# Selection from crystals of two elements for a given volume per atom

Search among 12 crystals of two elements for a volume per atom of 19.32 Å³ within 0.80 Å³, calculating one candidate at a time with PBE+rVV10 in VASP 6.6.1. Mean atomic mass, already known, for each candidate:

\begin{tabular}{lrr}
\hline
candidate & structure & mean atomic mass (u) \\
\hline
MgO2 & Pa-3 & 18.8 \\
Mg3Sb2 & P-3m1 & 63.3 \\
InAs & zinc blende & 94.9 \\
PbTe & rock salt & 167.4 \\
PbSe & rock salt & 143.1 \\
HfO2 & rutile & 70.2 \\
CdS & wurtzite & 72.2 \\
SiC & zinc blende & 20.0 \\
FeI2 & CdI2 type & 103.2 \\
HgS & zinc blende & 116.3 \\
GaP & wurtzite & 50.3 \\
BeTe & zinc blende & 68.3 \\
\hline
\end{tabular}

Earlier results for crystals of two elements show that those with a higher mean atomic mass mostly have a larger volume per atom. This guides the choice.

First candidate: HgS, volume per atom 26.47 Å³. This is too high, so a crystal with a lower mean atomic mass is taken next: CdS, whose mean atomic mass is 72.2 u. It gives 25.70 Å³. To bring the result down, GaP was tried, having a lower mean atomic mass of 50.3 u. It gives 20.61 Å³. The result is too high, so SiC follows, its mean atomic mass lower at 20.0 u. Result 10.45 Å³. The search stops here. Judging by the results so far and the rule that guided the search, the wanted crystal has a mean atomic mass between 20.0 u and 50.3 u. None of the candidates not yet tried is in that range. The closest so far is GaP, with 20.61 Å³.